**Step by step: choosing the pressure for a wanted change in volume per atom in AlB5PN5 (P3m1)**

In this example we wanted to know at which pressure the change in volume per atom of AlB5PN5 (P3m1) reached -15.13 %, within 0.40 %. We answered this with PBE+D3(BJ) calculations in VASP 6.6.1. We could only run calculations at 2, 4, 6 and 8 GPa, so we limited the search to these settings.

The first run, at 2 GPa, gave -5.21 %.

We had started at one end of the range, and the result there was already too high. Because no setting lay further out on that side, the search could only continue in the other direction. The next run used 6 GPa and returned -14.17 %.

Still short of the target, we kept going in the same direction to 8 GPa. The result was -16.19 %.

The search finished with no match. Between the neighbouring settings 6 GPa and 8 GPa the result passed through the target of -15.13 %, but neither run came within the tolerance. The closer of the two was 6 GPa, which gave -14.17 %. A straight line through both results reached the target at about 7.0 GPa.